**Screening point defects in crystals that contain aluminium by defect formation energy**

Which of 15 point defects in crystals that contain aluminium has a defect formation energy of -1.24 eV, within 0.30 eV? We calculate the defect formation energy for one candidate at a time with rev-vdW-DF2 in VASP. Before starting, we gather the maximum shifts of a host atom of the candidates from earlier calculations, as shown in the table below.

| candidate | crystal structure | defect | max. shift of a host atom (Å) |
|---|---|---|---|
| Al2GaBN4 | Pm | N vacancy (next to 4 Al), cell of 31 atoms | 0.100 |
| ScAlCl6 | R3 | Al-on-Sc antisite, cell of 32 atoms | 0.157 |
| Al4Se3S | Cm | S interstitial, cell of 33 atoms | 2.948 |
| AlBN2 | Cm | O interstitial, cell of 33 atoms | 0.732 |
| AlB2N3 | Cm | Al-on-B antisite, cell of 36 atoms | 0.343 |
| Al2CdSnO6 | P-3m1 | Li interstitial, cell of 31 atoms | 2.233 |
| Al2PN | R3m | P vacancy, cell of 51 atoms | 0.370 |
| AlHO2 | Cmc2_1 | O vacancy (4-fold site), cell of 31 atoms | 0.051 |
| AlCoBi2O6 | Pmm2 | O vacancy (next to 2 Al), cell of 29 atoms | 0.978 |
| AlB3N4 | Pm | B vacancy (site 3 of 3), cell of 31 atoms | 0.539 |
| Al2SeS | P-6m2 | S vacancy, cell of 31 atoms | 0.149 |
| AlSe | C2/m | Al vacancy, cell of 35 atoms | 0.994 |
| Al2Te3 | R3 | Te vacancy (site 3 of 4), cell of 29 atoms | 0.384 |
| AlBiSb2Te5 | P3m1 | Te-on-Bi antisite, cell of 36 atoms | 0.251 |
| AlPSe4 | I222 | Al vacancy, cell of 35 atoms | 2.023 |

To choose the next candidate, we rely on a trend seen in earlier results for point defects in crystals that contain aluminium: a larger maximum shift of a host atom mostly comes with a lower defect formation energy.

Our first choice is the Al-on-Sc antisite in ScAlCl6. Its defect formation energy is 2.35 eV. That is too high, so next comes a crystal with a larger maximum shift of a host atom: the Al vacancy in AlSe, whose maximum shift of a host atom is 0.994 Å. It gives 1.36 eV. The result is above the target, so we pick a crystal with a larger maximum shift of a host atom. The Al vacancy in AlPSe4, at 2.023 Å, gives 3.46 eV. The Al vacancy in AlPSe4 takes us further from the target, which the rule of thumb does not predict. The maximum shift of a host atom alone does not decide the outcome, so the search goes on. To bring the result down, we choose the S interstitial in Al4Se3S, whose maximum shift of a host atom is larger at 2.948 Å. The calculation gives -1.08 eV. This is the crystal we were looking for, and the search ends here.